## Identifying a crystal with a given density of states near the Fermi level among crystals that contain tantalum

Among 13 crystals that contain tantalum, the crystal with a density of states near the Fermi level of 0.61 states/eV per atom, within 0.02 states/eV per atom, was searched for by calculating candidates individually with r2SCAN in the unnamed plane-wave code.

The mean atomic mass, which is already known for every candidate, is listed below.

| candidate | structure | mean atomic mass (u) |
|---|---|---|
| TaRhW2 | P4/mmm | 163 |
| TaInS2 | P-6m2 | 90 |
| HfTa2Nb2Ge5 | R3m | 109 |
| TaVN | P3m1 | 82 |
| TaPd | P4/nmm | 144 |
| Ti2TaW5 | I4/mmm | 149 |
| TaSi2 | P6_422 | 79 |
| TaCu2 | P6/mmm | 103 |
| Ta3NiSi4 | Pm | 89 |
| LuTaN2 | P6_3/mmc | 96 |
| Ta8Au | I4/mmm | 183 |
| Ta3AlRu2 | P4/mmm | 129 |
| TaAu3 | P4/mmm | 193 |

The selection relied on a trend seen in earlier results for crystals that contain tantalum, in which a higher mean atomic mass usually accompanies a higher density of states near the Fermi level.

Ta3NiSi4 was calculated first, with a density of states near the Fermi level of 0.41 states/eV per atom. To raise the value, a candidate with a higher mean atomic mass was selected. Ta3AlRu2, with 129 u, gave 0.60 states/eV per atom. This crystal thus satisfies the target of 0.61 states/eV per atom and concludes the search.